The task is to find, among 11 crystals that contain copper, one with a Fermi velocity of 4.417 ×10⁵ m/s, within 0.300 ×10⁵ m/s. Candidates are calculated one by one with rSCAN in GPAW.

Earlier calculations give the volume per atom for each candidate. The values are listed below.

```
candidate             volume per atom (Å³)
CuSi (CsCl type)                    13.311
HfInCu2 (Heusler)                   16.005
CuRh2Sn (Heusler)                   14.686
CuO (zinc blende)                   11.199
CuTe (rock salt)                    20.344
CuRu (WC type)                      12.833
TiCu2 (P6/mmm)                      12.985
Cu2Ru (CdI2 type)                   12.413
TaCu2 (P6/mmm)                      13.533
Cu2Ge (antifluorite)                14.852
YCu (CsCl type)                     20.725
```

The choice is guided by earlier results. For crystals that contain copper, a larger volume per atom mostly means a higher Fermi velocity.

The first candidate is YCu. Its Fermi velocity comes out at 6.242 ×10⁵ m/s. This is too high. The next candidate should have a smaller volume per atom. CuTe, at 20.344 Å³, gives 9.523 ×10⁵ m/s. The result for CuTe moved away from the target, against the rule of thumb. So the volume per atom is not all that counts. The search continues. Since the result is too high, the next choice is Cu2Ge, with a smaller volume per atom of 14.852 Å³. The calculation gives 10.807 ×10⁵ m/s. Cu2Ge does not follow the rule of thumb. Its result lies further from the target. The volume per atom is clearly not the only factor, and the search goes on. Since the result is too high, the next choice is CuO, with a smaller volume per atom of 11.199 Å³. The calculation gives 2.866 ×10⁵ m/s. Drawing a straight line through the last two points gives a volume per atom near 11.912 Å³. Cu2Ru, at 12.413 Å³, is the nearest remaining choice. It yields 4.485 ×10⁵ m/s. The result matches the target within the tolerance. The search ends with this crystal after five runs.